The task is to find the biaxial strain in the (001) plane at which Al2Au (antifluorite) has a product of resistivity and mean free path of 10.291 ×10⁻¹⁶ Ω m², within 0.020 ×10⁻¹⁶ Ω m². Calculations with PBEsol in the unnamed plane-wave code provide the answer. You can run the calculation only at -1, 0, +1 and +2 %.

You start at 0 % and obtain 10.089 ×10⁻¹⁶ Ω m². Too low, and with only one point you cannot tell the direction. The next run, at +1 %, gives 10.116 ×10⁻¹⁶ Ω m².

That step helps but falls short, so you go on to +2 %, which yields 10.279 ×10⁻¹⁶ Ω m². That meets the target within the tolerance. The search ends here, after three runs.

Here are all the runs so far, listed in the order in which they were done.

```
strain (%)  resistivity × mean free path (×10⁻¹⁶ Ω m²)
0                                               10.089
1                                               10.116
2                                               10.279
```